To find which of 12 crystals of the Cu3Au type reaches a maximum zone-centre phonon frequency without LO shift of 212.50 cm⁻¹ within 5.00 cm⁻¹, candidates are calculated in turn with PBE in Quantum ESPRESSO. Earlier calculations provide the volume per atom for every candidate. These values are collected in the following table.

```json
[
  {"candidate": "LiPt3", "volume per atom (Å³)": 14.54},
  {"candidate": "CdPt3", "volume per atom (Å³)": 16.41},
  {"candidate": "NbRh3", "volume per atom (Å³)": 14.76},
  {"candidate": "NbW3", "volume per atom (Å³)": 16.96},
  {"candidate": "NbRu3", "volume per atom (Å³)": 14.74},
  {"candidate": "Ag3Pt", "volume per atom (Å³)": 17.10},
  {"candidate": "ZnAg3", "volume per atom (Å³)": 17.03},
  {"candidate": "TaIr3", "volume per atom (Å³)": 15.08},
  {"candidate": "AuSn3", "volume per atom (Å³)": 24.96},
  {"candidate": "InAg3", "volume per atom (Å³)": 19.02},
  {"candidate": "Fe3Pt", "volume per atom (Å³)": 13.05},
  {"candidate": "AuPd3", "volume per atom (Å³)": 15.97}
]
```

The search is guided by a trend seen in earlier results for crystals of the Cu3Au type, where a larger volume per atom mostly comes with a lower maximum zone-centre phonon frequency without LO shift. Starting with Fe3Pt, we obtain 272.50 cm⁻¹. Since the last result is too high, CdPt3 is chosen next for its larger volume per atom of 16.41 Å³. The calculation gives 182.33 cm⁻¹. A straight line through the last two results puts the target at a volume per atom of about 15.29 Å³. Of the crystals left, TaIr3 comes nearest (15.08 Å³), and it gives 171.45 cm⁻¹. The calculation for TaIr3 did not follow the rule of thumb, as its result lies further from the target. The volume per atom is thus only a rough guide, and the search proceeds. As the result falls short of the target, we turn to a crystal with a smaller volume per atom, namely LiPt3 (14.54 Å³), which yields 362.32 cm⁻¹. As the result exceeds the target, we turn to a crystal with a larger volume per atom, namely NbRh3 (14.76 Å³), which yields 209.84 cm⁻¹. This crystal is therefore the one that was looked for, and the search ends here.